Using PW91 in ABINIT, candidates from 10 crystals that contain oxygen are calculated one after another until one has a band gap of 2.5 eV, within 0.2 eV. Structural relaxation used a different method, PBEsol. Known mean atomic masses of the candidates:

```
candidate           mean atomic mass (u)
Ge2SnO6 (C222)                     40.00
Li8HfO6 (R-3)                      22.00
LiTaO3 (R-3)                       47.18
Si2GeO6 (C222)                     24.98
Hf3SiO8 (P2/m)                     57.63
Ba2ZrTiO6 (Pmm2)                   50.97
Ca2HfPbO6 (P4/mmm)                 56.18
GaInO3 (P6_3/mmc)                  46.51
CoBiO3 (P4mm)                      63.18
CaMgC2O6 (R-3)                     18.44
```

Among crystals that contain oxygen, a higher mean atomic mass has mostly gone with a smaller band gap in earlier results, and the choice follows this.

Calculated first, GaInO3 has a band gap of 1.6 eV.

That is too low, so a crystal with a lower mean atomic mass is next: Ge2SnO6, at 40.00 u. It gives 2.6 eV.

With this result the search is complete: this crystal meets 2.5 eV.